I search for the biaxial strain in the (10-10) plane at which the volume per atom of Al2GaInP4 (R3m) comes to 21.889 Å³, accepting a deviation of 0.040 Å³. Each run is a PBEsol calculation in VASP. I can only carry out calculations at -0.75, 0, +0.75 and +1.5 % and at no other setting.

At 0 % I obtain 21.546 Å³. With the value too low, I use the fact that stretching a crystal usually gives it more volume and pick +1.5 % next. This gives 21.972 Å³.

With the target between the values at 0 % and +1.5 %, I go to +0.75 % and find 21.758 Å³. No setting meets the tolerance. +0.75 % and +1.5 % are neighbours and bracket the target of 21.889 Å³, yet both miss it. I take +1.5 % as the closest, with 21.972 Å³, and note that linear interpolation puts the target at about +1.21 %.